### Finding a crystal with a chosen transverse speed of sound among crystals that contain phosphorus

The task is to find, among 15 crystals that contain phosphorus, a crystal with a transverse speed of sound of 3.80 km/s give or take 0.06 km/s. We work through the candidates one by one, using PBEsol in VASP.

Earlier calculations provide the mean nearest-neighbour distance of every candidate, as listed here.

| candidate | mean nearest-neighbour distance (Å) |
|---|---|
| BPS2O2 (C2) | 1.646 |
| AlIn3P4 (Pmm2) | 2.454 |
| Si2P2O (Cmc2_1) | 1.889 |
| Al2InAsP2 (P3m1) | 2.429 |
| Al3InAs3P (Amm2) | 2.434 |
| AlIn2AsP2 (I-4m2) | 2.484 |
| TiGeP2O (Cc) | 1.995 |
| In4AsP3 (P-43m) | 2.561 |
| Ga5InP6 (P3m1) | 2.371 |
| TaNbP2 (Imm2) | 2.513 |
| Al3GaSb3P (Cm) | 2.519 |
| AlGa2PN2 (P3m1) | 2.004 |
| AlIn2P3 (I-4m2) | 2.461 |
| Al2B2P3N (Fmm2) | 1.864 |
| Al4InSb4P (I-4) | 2.546 |

Among crystals that contain phosphorus, a larger mean nearest-neighbour distance usually goes with a lower transverse speed of sound, according to earlier results. This helps us decide which candidate to try next.

First up is Ga5InP6. Its transverse speed of sound is 3.33 km/s. Too low. The next candidate should have a smaller mean nearest-neighbour distance, so we pick AlGa2PN2, with 2.004 Å, and get 3.76 km/s. AlGa2PN2 comes out at 3.76 km/s, which meets the target, so we can stop here after two runs.